# Target mean nearest-neighbour distance of SrSi2 (I4_1/amd) and the corresponding share of Sr replaced by La

Calculations with MACE-MPA-0 in MACE were used to find the share of Sr replaced by La at which SrSi2 (I4_1/amd) attains a mean nearest-neighbour distance of 2.6308 Å, within 0.0020 Å. Only the values 0, 25, 50, 75 and 100 % can be sampled in the calculations.

The calculation at 25 %, the first of the series, gave 2.6152 Å. As the value was too low and the direction of change was not yet known, a second run was made at 75 %. It gave 2.6321 Å.

As this falls within the tolerance, no further settings were examined. Interpolation between the runs places exactly 2.6308 Å at about 71.2 %.